We determine the biaxial strain in the (010) plane at which the density of VW2MoS8 (Pmm2) reaches 6.36 g/cm³ within 0.02 g/cm³, using PBE+D3(BJ) calculations in GPAW. Runs are available at -3, -2, -1 and 0 % and at no intermediate values.

Initially, at 0 %, the value is 6.25 g/cm³.

Physical reasoning sets the next step: stretching a crystal usually lowers its density. As the value is too low, the search continues at -1 % and obtains 6.35 g/cm³. This value is within the tolerance, and the search stops here after two runs.